Our question is this: which share of Ge replaced by C brings the volume per atom of Si5Ge6Sn (Pm) to 15.2 Å³, to within 0.6 Å³? To find out, we run calculations with r2SCAN in VASP 6.6.1. For this question, the runs are limited to 0, 16.7, 66.7, 83.3 and 100 %. Other settings cannot be computed here.

Our first run is at 0 %. It gives 22.4 Å³. Here is what we know so far: the first run used the end of the range, and its value is too high. The remaining settings all lie on one side of it. Trying 16.7 % next, we get 20.3 Å³. A linear estimate based on the last two runs points to about 57 %. At 66.7 %, the nearest available setting, the result is 15.0 Å³. That is close enough to the target of 15.2 Å³, so the search stops here after three runs.